**Identification of a crystal with a given formation energy from among crystals of space group Immm**

Among 11 crystals of space group Immm, one is sought whose formation energy equals -1.755 eV/atom within 0.100 eV/atom. The candidates are calculated one after the other with PBE in VASP. The mean nearest-neighbour distance of each candidate is known from earlier calculations and is listed below.

```
candidate  mean nearest-neighbour distance (Å)
V3SnO8                                    1.95
LuAl6Cu6                                  2.59
Zr2NbCN2                                  2.26
Zr3GeO8                                   2.00
ZrTi4N5                                   2.13
Hf2TiO6                                   2.14
YSc4N5                                    2.26
Nb3CN2                                    2.19
AgAuBi2                                   2.91
Sc3Al2N5                                  2.13
Cd5SeS4                                   2.74
```

Among crystals of space group Immm, a larger mean nearest-neighbour distance has in earlier results mostly gone with a higher formation energy, and the search is guided accordingly.

For V3SnO8, the first candidate, the calculation gives -2.132 eV/atom.

The result lies below the target. The next choice is therefore Zr3GeO8, whose mean nearest-neighbour distance of 2.00 Å is larger. Its result is -2.910 eV/atom.

Against the rule of thumb, the result for Zr3GeO8 lies further from the target. Evidently the mean nearest-neighbour distance does not account for everything, and the search goes on. To raise the result, the search moves to a larger mean nearest-neighbour distance: Zr2NbCN2, with 2.26 Å, gives -1.316 eV/atom.

The last two results suggest, by a linear estimate, a mean nearest-neighbour distance of about 2.19 Å. Nb3CN2 is closest among those left, at 2.19 Å. It yields -0.904 eV/atom.

The result for Nb3CN2 moved away from the target, contrary to the rule of thumb. The mean nearest-neighbour distance is therefore not all that determines the result. The search continues. As the value exceeds the target, the next candidate should have a smaller mean nearest-neighbour distance. This is ZrTi4N5, at 2.13 Å, which gives -1.702 eV/atom.

The search is thus complete: this crystal meets the requirement within the tolerance.